# Determination of the biaxial strain in the (0001) plane at which NiCu3Pt (R3m) attains a prescribed density

For NiCu3Pt (R3m), the biaxial strain in the (0001) plane is sought at which the density amounts to 11.88 g/cm³, with a tolerance of 0.02 g/cm³. Calculations with PBEsol in the unnamed code serve to find it. The settings open to calculation are restricted to 0, +1, +2 and +3 %.

At 0 %, the first run yields 12.17 g/cm³. The value obtained so far is too high. Since stretching a crystal usually lowers its density, the next run is made at +2 %, which gives 11.87 g/cm³. The tolerance is thereby met, and no further runs are needed.